## Matching a wanted elastic constant C12 across crystals of the CsCl type

The task: find one of 9 crystals of the CsCl type whose elastic constant C12 is 162.23 GPa, within 3.00 GPa. We calculate candidates one by one with LDA in GPAW. We already know the mean nearest-neighbour distance of every candidate from earlier calculations. Here they are.

| candidate | mean nearest-neighbour distance (Å) |
|---|---|
| InPd | 2.78 |
| NiGe | 2.51 |
| HfCu | 2.74 |
| ScAg | 2.89 |
| AlNi | 2.45 |
| AlIr | 2.57 |
| YZn | 3.01 |
| AlCu | 2.53 |
| RuGe | 2.58 |

Among crystals of the CsCl type, a larger mean nearest-neighbour distance mostly goes with a lower elastic constant C12, as earlier results show. This guides our next pick. First we calculate NiGe. We get 157.37 GPa. This is too low. So we pick a crystal with a smaller mean nearest-neighbour distance: AlNi, with 2.45 Å. It gives 161.13 GPa. This is within the tolerance of the target, and the search stops after two runs.